### Control of the electron affinity of GeSn (zinc blende) by the thickness of a hydrogen-capped film with (110) faces

The electron affinity of GeSn (zinc blende) should reach 3.552 eV, within 0.030 eV. The thickness of a hydrogen-capped film with (110) faces needed for this is found from PBE calculations in SIESTA. The crystal structures were relaxed with PBEsol beforehand. Calculations are available only at the following settings: 4.3, 6.5, 8.6 and 10.8 Å.

Starting at 10.8 Å, the value comes out as 3.703 eV.

A value that is too high at an extreme setting leaves one direction open. The search moves to 8.6 Å, which gives 3.532 eV. With this value inside the tolerance, the search is complete after two runs.